Calculations with PBEsol, run in the unnamed code, can tell us at which biaxial strain in the (001) plane the volume per atom of MoSi2 (I4/mmm) comes to 12.99 Å³, within a tolerance of 0.05 Å³. Only the following settings can be computed: -2.4, -1.2, 0, +1.2 and +2.4 %.

The first run, at 0 %, gives 13.27 Å³. The value so far is too high. Since stretching a crystal usually gives it more volume, the next setting to try is -2.4 %, on the side this points to. It gives 12.76 Å³.

The last two points, joined by a straight line, suggest about -1.3 %. So the next run is at -1.2 %, the nearest setting, with a result of 13.01 Å³. That result lies within the tolerance, and the search ends here, after three runs.